The task is to find, among 8 crystals that contain tin, one whose Young's modulus is 121.9 GPa to within 3.0 GPa. Each candidate is calculated in turn with PET-MAD-S 1.6 in UPET 0.3.1. Earlier calculations provide the mean nearest-neighbour distance for all candidates, listed here.

<table>
<tr><th>candidate</th><th>structure</th><th>mean nearest-neighbour distance (Å)</th></tr>
<tr><td>Pt2SiSn</td><td>Pmc2_1</td><td>2.4419</td></tr>
<tr><td>Ge5Sn7</td><td>Cm</td><td>2.6329</td></tr>
<tr><td>ZnSnSb2</td><td>I-42d</td><td>2.6879</td></tr>
<tr><td>Cs2GeSnI6</td><td>P4/mmm</td><td>3.2466</td></tr>
<tr><td>KSn2AsBr2</td><td>P-6m2</td><td>3.0839</td></tr>
<tr><td>SnPb2C3</td><td>Imm2</td><td>2.2240</td></tr>
<tr><td>Si2Ge3Sn</td><td>Cmc2_1</td><td>2.4403</td></tr>
<tr><td>Sn3SeS2</td><td>P-3m1</td><td>2.9330</td></tr>
</table>

For crystals that contain tin, earlier results give a useful rule: the mean nearest-neighbour distance and the Young's modulus mostly move in opposite directions, so a larger mean nearest-neighbour distance points to a lower Young's modulus. We let this guide the search.

We begin with Pt2SiSn, which gives 67.7 GPa. To bring the result up, we pick a crystal with a smaller mean nearest-neighbour distance, namely SnPb2C3 at 2.2240 Å. The calculation gives 156.4 GPa. The linear estimate gives a mean nearest-neighbour distance of about 2.3088 Å. The nearest candidate left is Si2Ge3Sn, whose mean nearest-neighbour distance is 2.4403 Å, and its result is 107.7 GPa. After three runs, the search ends without a match. The results so far, together with the rule that guided the search, place the wanted crystal at a mean nearest-neighbour distance between 2.2240 Å and 2.4403 Å, but none of the untried candidates falls in that range. The closest result was that of Si2Ge3Sn, at 107.7 GPa.